This section identifies which of 15 films that contain niobium reaches a density of states near the Fermi level of 0.33 states/eV per atom to within 0.05 states/eV per atom. Each candidate is calculated in turn with PBE in Quantum ESPRESSO.

The mean nearest-neighbour distance of each candidate is known from earlier calculations and is listed below.

| candidate | crystal structure | film | mean nearest-neighbour distance (Å) |
|---|---|---|---|
| TiNbP2(100) | Imm2 | 6.6 Å | 2.4298 |
| Nb2MoCN2(11-20) | P-6m2 | 4.4 Å | 2.0877 |
| Ti2NbN3(100) | C2/m | 12.9 Å | 2.0720 |
| NbAlRu2(110) | Heusler | 6.6 Å | 2.6089 |
| NbPdSi(001) | Pnma | 11.2 Å | 2.5274 |
| HfNbN2(11-20) | P-6m2 | 7.6 Å | 2.1284 |
| Ta2NbV2C5(010) | Immm | 8.8 Å | 2.0842 |
| Nb2WMo(010) | Cmm2 | 6.9 Å | 2.7429 |
| NbMo(100) | Cmmm | 4.8 Å | 2.6715 |
| Ta2NbN3(10-10) | P-62c | 13.6 Å | 2.0532 |
| NbSiC2(11-20) | P3m1 | 8.0 Å | 1.9144 |
| Hf3Nb2C5(001) | – | 12 Å, Nb at the surface | 2.1933 |
| NbIr3(111) | – | 9 Å, Ir at the surface | 2.6655 |
| Hf2Nb3(010) | Fmmm | 4.9 Å | 2.7647 |
| NbIrGe(010) | Pnma | 7.8 Å | 2.5205 |

Among films that contain niobium, a larger mean nearest-neighbour distance mostly goes with a higher density of states near the Fermi level, according to earlier results. The search uses this trend.

TiNbP2(100) is calculated first and gives a density of states near the Fermi level of 0.99 states/eV per atom. Being above the target, the result calls for a smaller mean nearest-neighbour distance. The next candidate, NbSiC2(11-20) at 1.9144 Å, gives 0.33 states/eV per atom. This matches the target of 0.33 states/eV per atom, so the search ends with this crystal.